At which pressure does the lattice parameter c of BaZrSeO2 (P4/mmm) reach 5.11 Å? A deviation of 0.01 Å is allowed. The runs use PBEsol in VASP. The settings at which a calculation may be performed are restricted to 0, 2.5, 5 and 10 GPa.

A first calculation at 0 GPa gives 5.31 Å.

So far the result was too high. It is known that pressure usually shortens the lattice parameters. That pointed to 5 GPa as the next setting. The run gave 5.19 Å.

The last two runs give a straight line. That line hits the target at roughly 8.3 GPa. So the next run is at 10 GPa. It yields 5.10 Å.

The target is met within the tolerance. That ends the search after three runs.